**Search over biaxial strain in the (0001) plane for the minimum direct gap of MgWN2 (P6_3/mmc)**

Target for MgWN2 (P6_3/mmc): minimum direct gap of 1.75 eV, tolerance 0.01 eV. The setting varied is biaxial strain in the (0001) plane. Calculations use LDA in SIESTA. Geometry came from a prior HSE06 relaxation. Runs are possible only at -1, 0, +1 and +2 %.

At 0 % the result is 1.68 eV. Too low, and the direction is not yet known. Second run at +2 %: 1.59 eV. A straight line through the last two runs reaches the target near −1.6 %. Nearest available setting −1 % gives 1.75 eV. This result is close enough to 1.75 eV, and the search ends.